# Tuning the mean nearest-neighbour distance of TaGeSnC (P3m1) through the pressure

Here the task is to find which pressure gives TaGeSnC (P3m1) a mean nearest-neighbour distance of 2.2492 Å, within 0.0030 Å, and PET-MAD-S 1.6 calculations in UPET do the work. Now, runs can be done at 0, 3, 6 and 12 GPa, but not at any other setting.

We start at 0 GPa, which gives 2.3116 Å.

What we have so far is too high. Physics helps here: pressure usually brings the atoms closer together. Following that, the next setting is 3 GPa, and it gives 2.2943 Å.

Drawing a straight line through the last two points puts the target near 10.8 GPa, so we go to 12 GPa, the closest available setting, and get 2.2507 Å.

That is close enough, and with three runs made the search is finished.